We look for the share of Se replaced by S that brings the formation energy of GeSe2 (Fdd2) to −0.3198 eV/atom, with a tolerance of 0.0030 eV/atom. The calculations use PBE as implemented in VASP. We can run calculations at 0, 25, 50, 83.3 and 100 %, and at no other settings.

Our first run is at 0 % and gives −0.2647 eV/atom. With the first run already at an end of the range and its value too high, there was just one direction left to go. Moving that way to 25 % gave −0.2816 eV/atom.

From a linear estimate based on the last two runs, the target lies at about 82 %. Running at 83.3 %, the nearest available setting, yields −0.3195 eV/atom. With the result inside the tolerance around the target of −0.3198 eV/atom, the search is complete.